Calculations with rigid-ion Morse in LAMMPS are used to find the biaxial strain in the (001) plane for which Cu2O (Pn-3m) attains a strain normal to the plane of 2.6 %, to within 0.3 %. The settings considered here are restricted to -1.5, -0.75, +0.75 and +1.5 %.

The first run, at +1.5 %, yields -3.3 %. It is known that a crystal that is stretched in a plane usually gets thinner across it. With the current value too low, the calculation was therefore repeated at -0.75 %, which yielded 1.6 %. A straight line through the last two runs reaches the target at about -1.21 %. The nearest available setting, -1.5 %, gives 3.1 %. The search therefore ends without a suitable setting. Although 2.6 % is bracketed by the results for -1.5 % and -0.75 %, neither is close enough. -1.5 % comes nearest, giving 3.1 %. By linear interpolation, the target would be reached at about -1.25 %.